**Solution: the strain along [110] under uniaxial stress needed for a given transverse strain of NaMgSb (P4/nmm)**

At which strain along [110] under uniaxial stress does the transverse strain of NaMgSb (P4/nmm) reach 0.28 %, within 0.06 %? Calculations with PBEsol in VASP 6.6.1 answer this. We are restricted to runs at -2, -1, +1 and +2 %.

The first run, at +2 %, gives -0.59 %. It is known that a crystal that is stretched in one direction usually shrinks across it. Since the value so far is too low, this points the search toward +1 %, and that setting gives -0.30 %. The linear estimate from the last two runs is about -1.0 %. The closest setting we can use is -1 %, and there the result is 0.32 %. This meets the target of 0.28 % within the tolerance, and the search ends.